## Going through chlorine-doped crystals for one with the wanted substitution energy

Which of these 8 chlorine-doped crystals has a substitution energy of 3.6 eV, give or take 0.1 eV? We work through them one by one with PBE runs in VASP 6.6.1. The table below gives the distance to the site's neighbours of each candidate, taken from earlier calculations.

```
candidate  crystal structure                      defect  mean distance to neighbours (Å)
TaAlPb2O6             P4/mmm  Cl-doped, cell of 30 atoms                            2.783
ZrMoN2                 P-6m2  Cl-doped, cell of 36 atoms                            2.593
Sn2TeS3                 Ima2  Cl-doped, cell of 24 atoms                            2.889
HfSi2SnO8               Cmm2  Cl-doped, cell of 24 atoms                            2.474
Mg2ZnCdO4               P4mm  Cl-doped, cell of 32 atoms                            2.635
SiSn3O8                 Cmmm  Cl-doped, cell of 24 atoms                            2.438
TiN                rock salt  Cl-doped, cell of 32 atoms                            2.396
Zn2SeS                P6_3mc  Cl-doped, cell of 32 atoms                            2.616
```

For chlorine-doped crystals, past results show distance to the site's neighbours and substitution energy mostly moving in opposite directions: a larger distance to the site's neighbours, a lower substitution energy. That steers the search.

We started with Cl-doped Zn2SeS. Its substitution energy comes out at 1.3 eV. Too low, so we chose Cl-doped TiN, with a smaller distance to the site's neighbours of 2.396 Å. It gives 3.9 eV. Drawing a straight line through the two latest points suggests a distance to the site's neighbours near 2.421 Å. So next is Cl-doped SiSn3O8 (2.438 Å): 3.6 eV. This is the crystal we were looking for, found after three runs.